Using Quantum ESPRESSO with PBE, several runs were made to find the biaxial strain in the (001) plane at which MgCr4O8 (F-43m) has a strain normal to the plane of 1.13 %, allowing a difference of 0.10 %. No settings other than -1, -0.5, +0.5 and +1 % can be used in the calculations.

The search starts at +1 %, where the result is -1.08 %. Because a crystal that is stretched in a plane usually gets thinner across it, and the value at this point is too low, it makes sense to move to -0.5 %. This run gave 0.55 %.

From the last two runs, a straight line would reach the target near -1.03 %. Since the nearest available setting is -1 %, the next run uses it and gives 1.09 %. With this value inside the tolerance, the search is finished.

For reference, the runs described so far are summarised below in the order in which they were done.

```
strain (%)  normal strain (%)
1                       -1.08
-0.5                     0.55
-1                       1.09
```